Searching crystals that contain hafnium for a target mean nearest-neighbour distance

Using VASP with AM05, we calculate the mean nearest-neighbour distance of 9 crystals that contain hafnium, one at a time, looking for a value of 2.6300 Å within 0.0200 Å.

The mean atomic mass needs no calculation, as it is known for all candidates. It is shown in the table below.

```
candidate,structure,mean atomic mass (u)
ZrHf3S8,P-42m,73.6
ZrHfN2,P3m1,74.4
Hf3TiGe4,Cmmm,109.2
ZrHfTi2O8,P-1,41.1
HfInN2,P4/mmm,80.3
HfSiC2,P3m1,57.6
ZrHfN2,P-6m2,74.4
Mg2HfTiO6,Fm-3m,37.1
HfTiSn2O6,Fm-3m,56.0
```

Previous work on crystals that contain hafnium shows that a higher mean atomic mass mostly comes with a larger mean nearest-neighbour distance, which gives us a sensible order in which to try the candidates.

Our first candidate, HfSiC2, gives 1.9429 Å. This is too low, so the next candidate should have a higher mean atomic mass: Hf3TiGe4, with 109.2 u. It gives 2.6296 Å. The result for Hf3TiGe4, 2.6296 Å, is close enough to 2.6300 Å, and the search ends after two runs.